## Finding the biaxial strain in its plane that gives Bi2S3 (single layer) a target ionisation energy

We look for the biaxial strain in its plane at which Bi2S3 (single layer) has an ionisation energy of 6.43 eV, within 0.01 eV, and run PBEsol calculations in VASP to find it. A run is possible at 0, +1.2, +2.4 and +3.6 %, and at no setting in between or beyond.

The search begins at +3.6 %, which gives 6.50 eV. A value that is too high at the outermost setting leaves only one direction open. The search therefore tries +1.2 % next and obtains 6.43 eV. The result is close enough to the target, and no further run is needed.